# Search among crystals that contain indium for a crystal with a prescribed longitudinal speed of sound

Among 15 crystals that contain indium, one with a longitudinal speed of sound of 7.450 km/s, within 0.200 km/s, was sought. The longitudinal speed of sound was calculated for one candidate at a time with UPET 0.3.1 at the PET-OMat-S level.

Known values of the mean atomic mass for the candidates are listed as follows.

<table>
<tr><th>candidate</th><th>mean atomic mass (u)</th></tr>
<tr><td>AlGa2In2As5 (I-4m2)</td><td>77.07</td></tr>
<tr><td>AlIn5P6 (Pmm2)</td><td>65.58</td></tr>
<tr><td>MnAlInNi (P4mm)</td><td>63.86</td></tr>
<tr><td>Ga5InP6 (P3m1)</td><td>54.11</td></tr>
<tr><td>Al2InN3 (P-3m1)</td><td>35.13</td></tr>
<tr><td>YSc2InN4 (P1)</td><td>43.71</td></tr>
<tr><td>K6InAs3 (P2_1/m)</td><td>57.42</td></tr>
<tr><td>ScInN2 (I-42d)</td><td>46.95</td></tr>
<tr><td>Y4InAgHg2 (R-3m)</td><td>122.44</td></tr>
<tr><td>In4AuSb5 (Cm)</td><td>126.50</td></tr>
<tr><td>In3CuSn (Cm)</td><td>105.34</td></tr>
<tr><td>In5Sb2AsP2 (Cm)</td><td>95.45</td></tr>
<tr><td>InBSb2 (R3m)</td><td>92.29</td></tr>
<tr><td>Y2Sc5InN8 (Pm)</td><td>39.34</td></tr>
<tr><td>AlGa3In4As4P4 (P1)</td><td>69.94</td></tr>
</table>

The selection is guided by earlier results for crystals that contain indium, in which a higher mean atomic mass mostly went with a lower longitudinal speed of sound.

In4AuSb5 was calculated first, yielding a longitudinal speed of sound of 2.894 km/s.

The value falls short of the target. Accordingly, K6InAs3, whose mean atomic mass is lower at 57.42 u, was calculated next and yielded 2.539 km/s.

Contrary to the rule of thumb, the result for K6InAs3 departed from the target. The mean atomic mass alone is thus insufficient as a guide, and the search was continued. Since the last result was too low, a candidate with a lower mean atomic mass was taken. For Al2InN3 (35.13 u), 7.967 km/s was obtained.

A linear estimate from the last two results indicated a mean atomic mass of about 37.25 u. The nearest remaining candidate, Y2Sc5InN8 (39.34 u), yielded 8.048 km/s.

For Y2Sc5InN8, the deviation from the target increased, in contradiction to the rule of thumb. Factors other than the mean atomic mass must contribute, and further candidates were considered. A result above the target was obtained, so ScInN2 was selected, having a higher mean atomic mass of 46.95 u. The calculation gave 6.056 km/s.

Drawing a straight line through the previous two results pointed to a mean atomic mass of about 41.62 u. Among those left, YSc2InN4 (43.71 u) was closest. Its result was 7.443 km/s.

The target of 7.450 km/s is thus met within the tolerance, and the search is concluded after six runs.